We searched among 10 crystals of three elements for one with a minimum direct gap of 2.8 eV, within 0.2 eV, calculating the minimum direct gap of one candidate at a time with PBE+D3(BJ) in ABINIT 10.8.3. From earlier calculations, the mean nearest-neighbour distance was available for all candidates, as shown here.

| candidate | mean nearest-neighbour distance (Å) |
|---|---|
| GaInS2 (P-6m2) | 2.4443 |
| MgB2Br8 (P-3m1) | 2.0780 |
| Bi2TeSe2 (R-3m) | 2.9490 |
| KClO3 (R3m) | 1.7799 |
| Al2SeS (P-3m1) | 2.3816 |
| AlPS4 (P-42c) | 2.1037 |
| Ge2CO2 (I-4m2) | 1.8454 |
| CaSO4 (F-43m) | 1.6007 |
| Al3SbAs2 (P3m1) | 2.4859 |
| SnSeS (P3m1) | 2.6436 |

Earlier data on crystals of three elements showed a larger mean nearest-neighbour distance mostly paired with a smaller minimum direct gap. The next candidate was chosen with this in mind.

A first run was made for SnSeS, giving 1.2 eV. The last value fell short of the target, so AlPS4, with its smaller mean nearest-neighbour distance of 2.1037 Å, was calculated next, giving 2.8 eV. With the value inside the tolerance around the target of 2.8 eV, this crystal was the answer, found after two runs.